# Screening crystals of two elements for a given effective hole mass

Search over 11 crystals of two elements for an effective hole mass of 0.62 mₑ, within 0.03 mₑ. Method: WC. Program: FLEUR MaX-R8.1. One candidate per run. Before these calculations, all structures had been relaxed with PBEsol. Minimum direct gap for each candidate, from earlier calculations:

| candidate | structure | minimum direct gap (eV) |
|---|---|---|
| NaBr | rock salt | 4.08 |
| BeS | zinc blende | 5.55 |
| NaCl | rock salt | 5.05 |
| CdSe | zinc blende | 0.44 |
| BeS | wurtzite | 5.02 |
| AgCl | rock salt | 3.04 |
| NaI | rock salt | 3.62 |
| GeC | wurtzite | 2.81 |
| SrSe | rock salt | 2.63 |
| BaS | rock salt | 2.14 |
| HfO2 | rutile | 3.94 |

Earlier results for crystals of two elements show that a larger minimum direct gap mostly goes with a larger effective hole mass. This guides the choice.

1. First candidate: BaS, with 0.55 mₑ.
2. Too low, so the search moves to a larger minimum direct gap. SrSe has 2.63 eV and gives 0.40 mₑ.
3. The rule of thumb fails for SrSe. Its result lies further from the target. Other things than the minimum direct gap matter too. Search continues. Being too low, the result led to the choice of AgCl, a crystal with a larger minimum direct gap of 3.04 eV, which yielded 0.64 mₑ.

That matches 0.62 mₑ. Search done after three runs.